The target was an ionisation energy of 5.7 eV, within 0.1 eV. The candidates were 14 films with (11-20) faces that contain tin. I calculated one at a time, with r2SCAN in VASP.

Here is the band gap of each candidate from earlier calculations.

```
candidate,crystal structure,film,band gap (eV)
SrAlSnH(11-20),P3m1,4.5 Å,0.52
Si2GeSn(11-20),R3m,"4.1 Å, H-capped",2.31
Ge4SnTe4Se(11-20),R3m,8.4 Å,0.89
SnPbTeSe(11-20),R3m,8.8 Å,1.08
Sn3TeSeS(11-20),P3m1,6.4 Å,0.60
MgSnPbSe3(11-20),P3m1,8.3 Å,1.61
CdSnPbTe3(11-20),P3m1,8.8 Å,0.78
SnPb2Te2Se(11-20),P-3m1,8.9 Å,0.95
Si5Sn(11-20),P3m1,"6.0 Å, H-capped",1.70
CdSn2As2(11-20),R-3m,6.1 Å,0.23
GeSn4Te4Se(11-20),R3m,6.5 Å,0.66
Si3Ge2Sn(11-20),P3m1,"6.0 Å, H-capped",1.72
Si3Sn(11-20),P3m1,"4.0 Å, H-capped",3.02
Sn2Pb3Se4S(11-20),R3m,8.5 Å,1.19
```

Earlier results help here. For films with (11-20) faces that contain tin, those with a larger band gap mostly show a higher ionisation energy. So the band gap guides the search.

First up was SnPb2Te2Se(11-20). The result was 4.7 eV.

The result was below the target. So I went to a larger band gap and chose Si3Sn(11-20) (3.02 eV). That gave 5.7 eV.

That matches 5.7 eV within the tolerance. This is the one. It took two runs.